### Setting the density of Cs2AgSbI6 (P4/mmm) by adjusting the biaxial strain in the (100) plane

The target is a density of 4.82 g/cm³ for Cs2AgSbI6 (P4/mmm), with a tolerance of 0.01 g/cm³, and the setting to be varied is the biaxial strain in the (100) plane. The calculations are done with PBEsol in VASP. Only the settings 0, +1.2, +2.4 and +3.6 % are available for the runs.

The search begins at 0 %, where the result is 4.99 g/cm³. So far the value is too high. Since stretching a crystal usually lowers its density, the next setting should lie on the side that corrects this, and +2.4 % was chosen. It gave 4.82 g/cm³. With this result the target of 4.82 g/cm³ is met within the tolerance, and the search ends.